The share of Ga replaced by Sc at which ZnGa2O4 (spinel) attains a given formation energy

The share of Ga replaced by Sc is sought at which ZnGa2O4 (spinel) has a formation energy of -1.985 eV/atom, within 0.060 eV/atom, using calculations with PBE in the unnamed plane-wave code. Runs could be performed at 0, 25, 50, 75 and 100 % and at no other settings.

A first calculation at 0 % gives -1.753 eV/atom. The first run, at the extreme end of the available settings, gives a value above the target, so only the settings on one side remain. The next is 50 %, which gives -2.296 eV/atom. Drawn through the last two runs, a straight line meets the target at about 21 %. The next run is at 25 %, the nearest setting, and gives -2.017 eV/atom. The result meets the target of -1.985 eV/atom within the tolerance, so the search stops here.